Goal: find the biaxial strain in the (111) plane at which the minimum direct gap of BaSrTi2O6 (Fm-3m) reaches 1.58 eV, within 0.01 eV. Calculated with PBE in VASP. We can compute at 0, +1, +2 and +3 % and at no other settings.

Started at 0 %. Result: 1.75 eV.

The first run used the setting at one end of the range. Its value was too high. Only settings on one side are left, so +2 % is next. It gives 1.59 eV.

That is within the tolerance. We stop here.